Matching a target density among crystals that contain antimony

The question is which of the 12 crystals that contain antimony reaches a density of 7.05 g/cm³ within 0.10 g/cm³. Each candidate gets its own calculation with PBE+D3(BJ) in VASP. The mean atomic mass of each candidate is already known:

```
candidate          mean atomic mass (u)
In2SbBr (P-6m2)                   107.8
B7SbN8 (Imm2)                      19.3
Sb4Te5Se (R-3m)                   120.4
ScSb3Te2Se4 (R3m)                  98.1
Cd2SbBr (P3m1)                    106.6
Bi2Sb2Te5S (Pm)                   133.2
Sb3TeSe2 (P-3m1)                  108.5
InB6Sb7 (Fmm2)                     73.7
BiSb3Br4O4 (I4mm)                  79.8
CaHg2Sb2 (I4/mmm)                 137.0
InSb3Te3Se3 (R3m)                 110.0
Bi3SbTe6 (R3m)                    151.4
```

Earlier results for crystals that contain antimony show that a higher mean atomic mass mostly goes with a higher density. This guides the choice among the candidates.

First comes In2SbBr, with a density of 4.39 g/cm³. The result is below the target, so a crystal with a higher mean atomic mass comes next. This is CaHg2Sb2, with 137.0 u. Its result is 7.95 g/cm³. A linear estimate from the last two results gives a mean atomic mass of about 129.6 u. The nearest remaining candidate is Bi2Sb2Te5S, with 133.2 u. Its result is 7.08 g/cm³. This is the crystal that was sought. The search ends.